Finding the biaxial strain in the (001) plane that gives ZrAs (rock salt) the wanted mean nearest-neighbour distance

Which biaxial strain in the (001) plane gives ZrAs (rock salt) a mean nearest-neighbour distance of 2.694 Å, within 0.001 Å? Calculations with PBEsol in VASP will tell us. Here the choice is fixed in advance: a run is possible at 0, +0.5, +1 and +1.5 % and at no other setting.

First we try 0 %, which gives 2.704 Å. Look at where we started: an end of the range, and the value was already too high. Only one direction is left, so we go to +0.5 %, which gives 2.701 Å. Put a straight line through the last two results and it crosses the target around +1.67 %. The closest setting on offer is +1.5 %, which gives 2.694 Å. Here the result is inside the tolerance, and the search is done after three runs.